Searching films with (110) faces for a target density of states near the Fermi level

Using PBE in Quantum ESPRESSO 7.5, I calculate the density of states near the Fermi level of 12 films with (110) faces one at a time until one gives 0.710 states/eV per atom within 0.030 states/eV per atom. I list below the mean nearest-neighbour distance of each candidate, as known from earlier calculations.

```
candidate,crystal structure,film,mean nearest-neighbour distance (Å)
CoGe(110),CsCl type,8.3 Å,2.4504
NiCuIrRu(110),Pmm2,6.5 Å,2.5481
LaC2(110),I4/mmm,11.2 Å,1.7451
Mo(110),bcc,20.1 Å,2.6987
Ti5Al3Si2(110),–,"10 Å, Si at the surface",2.7538
AlPd(110),CsCl type,4.4 Å,2.6036
RhRe(110),P4/mmm,9.5 Å,2.6200
SrHfZn2(110),P4/mmm,7.4 Å,2.9259
HfN(110),rock salt,12.8 Å,2.2135
MnAl2Cu(110),P4/mmm,6.0 Å,2.5770
BeFeNi2(110),P4/mmm,5.4 Å,2.2910
Nb(110),bcc,14.0 Å,2.8060
```

Earlier results for films with (110) faces show that those with a larger mean nearest-neighbour distance mostly have a higher density of states near the Fermi level. I used this to choose among the candidates.

1. Starting with HfN(110), I obtain a density of states near the Fermi level of 0.491 states/eV per atom.
2. Since the value is below the target, I choose CoGe(110), whose mean nearest-neighbour distance is larger at 2.4504 Å. Its result is 0.760 states/eV per atom.
3. From a straight line through the last two points, the target should lie at a mean nearest-neighbour distance of about 2.4064 Å. Among the remaining crystals, BeFeNi2(110) at 2.2910 Å is closest. It gives 0.715 states/eV per atom.

With this result, the search is complete. This is the crystal I was after.